Search over strain along the line at right angles to a shortest lattice vector under uniaxial stress for a chosen mean nearest-neighbour distance in In2TeSe (single layer)

Search over the strain along the line at right angles to a shortest lattice vector under uniaxial stress for In2TeSe (single layer), target mean nearest-neighbour distance 2.7877 Å, tolerance 0.0004 Å. Method SevenNet-l3i5, program SevenNet. The calculations can be done at -2, -1, 0, +1 and +2 % and at no other settings.

First run at 0 %: 2.7858 Å.

Current value: too low. Since stretching a crystal usually moves its atoms apart, the next setting is +2 %. Result: 2.7878 Å.

That meets the target 2.7877 Å within tolerance. Search stopped after two runs.

The interpolated setting for exactly 2.7877 Å is about +1.90 %.